A target density among crystals that contain zirconium

Among 15 crystals that contain zirconium, the task is to find a crystal whose density is 7.60 g/cm³ to within 0.20 g/cm³. The density is calculated with r2SCAN, in VASP 6.6.1, candidate by candidate. Known values of mean atomic mass for all candidates are as follows.

| candidate | structure | mean atomic mass (u) |
|---|---|---|
| BaSr2Zr3O9 | P-3m1 | 48.7 |
| Ba2ZrTiO6 | Cmcm | 51.0 |
| Zr2CN | P-3m1 | 52.1 |
| Zr3Ru2MoSi3 | Amm2 | 72.9 |
| ZrHfMo2N4 | Pmm2 | 64.7 |
| Zr3Hf2C5 | R-3m | 69.1 |
| ZrHfSi2O8 | Pmmm | 37.8 |
| ZrNbN2 | Pmma | 53.0 |
| ZrIr2 | cubic Laves | 158.6 |
| Zr9Pd11 | I4/m | 99.6 |
| Zr3Ta3NiGe2 | P-62m | 113.4 |
| La4ZrSi2O12 | R-3 | 47.1 |
| ZrTi2TaSi4Ge4 | C222 | 64.2 |
| ZrHfO4 | Pmmm | 55.6 |
| ZrAlInC | P-6m2 | 61.3 |

Among crystals that contain zirconium, a higher mean atomic mass has mostly gone with a higher density in earlier results. The choice follows this.

A first calculation, for Zr9Pd11, gives 8.97 g/cm³.

That is too high. The next candidate has a lower mean atomic mass: Zr3Ru2MoSi3 (72.9 u), which gives 7.52 g/cm³.

That matches the target of 7.60 g/cm³ within the tolerance, so this is the crystal looked for, found after two runs.